### Searching crystals of space group P-4m2 for a target band gap

The task is to find, among 14 crystals of space group P-4m2, one with a band gap of 2.569 eV ± 0.200 eV. Candidates are calculated one by one with AM05 in SIESTA 5.4.2. Earlier calculations give the mean nearest-neighbour distance for each candidate. They are listed below.

| candidate | mean nearest-neighbour distance (Å) |
|---|---|
| SiGe2Pb | 2.528 |
| NaAgHgTe2 | 2.873 |
| Hg2TeSe | 2.703 |
| YTaO4 | 2.096 |
| Zr3HfO8 | 2.072 |
| ScTaO4 | 2.012 |
| Hf2SiGeO8 | 1.732 |
| Rb3K3Ag2O2 | 2.930 |
| Cd2TeS | 2.616 |
| GaAlAs2 | 2.467 |
| Pb2SeS | 2.879 |
| ZnCdTe2 | 2.722 |
| Al2SbP | 2.486 |
| Zn2SeO | 2.128 |

Among crystals of space group P-4m2, those with a larger mean nearest-neighbour distance mostly have a smaller band gap. Earlier results show this. The search uses it.

First comes Al2SbP, with a band gap of 0.621 eV. This is below the target. A candidate with a smaller mean nearest-neighbour distance is needed, and ScTaO4 (2.012 Å) is chosen. It gives 2.465 eV. This is the crystal sought. The search took two runs.